A wanted minimum direct gap among crystals of space group Cm

Which of 16 crystals of space group Cm has a minimum direct gap of 2.591 eV, within 0.100 eV? This is found by calculations with PBE in CP2K, one candidate at a time. A separate method, PBEsol, was used earlier to relax the structures.

The candidates are listed below, with their known mean atomic mass.

```
candidate	mean atomic mass (u)
Y2AlGaO6	37.1
GaAlN2	31.2
AlGaIn2Se6	80.0
Ca5CdO6	34.1
Ga2AsN	57.1
Ba3HfTi2O9	55.3
YAl3In2N6	40.3
Zn3SnO4	47.4
TaVO5	44.6
Ge5Te3S2	81.0
In6AsP5	76.6
CaZn3O4	37.5
AlGa5As2P4	54.1
Sc3GaInN5	38.9
Al2InP3	43.6
TiSn3Se2S6	62.9
```

For crystals of space group Cm, earlier results indicate that a higher mean atomic mass mostly goes with a smaller minimum direct gap. The candidates are chosen with this in mind.

The first candidate is TaVO5. Its minimum direct gap comes out as 1.767 eV. The result is too low. A lower mean atomic mass is therefore sought. GaAlN2 is chosen (31.2 u), and it gives 2.952 eV. A linear estimate points to a mean atomic mass of about 35.3 u. Among the remaining crystals, Ca5CdO6 is closest (34.1 u). For it, 2.527 eV is found. The crystal sought has therefore been found.